The question is at which pressure the volume per atom of Ga (Cmce) comes to 17.2 Å³ to within 0.2 Å³. It is answered by calculations with r2SCAN in the unnamed code. The available settings are limited to 0, 5, 10 and 20 GPa, and each run uses one of these.

Starting at 5 GPa, the calculation yields 17.9 Å³.

The current result is too high. It is known that pressure lowers the volume per atom, so the search moves to 20 GPa, where the value is 15.8 Å³.

Drawing a straight line through the two latest results puts the target near 10.0 GPa, so the next run is at 10 GPa. It gives 17.1 Å³.

The result agrees with the target of 17.2 Å³ to within the tolerance, so the search is complete after three runs.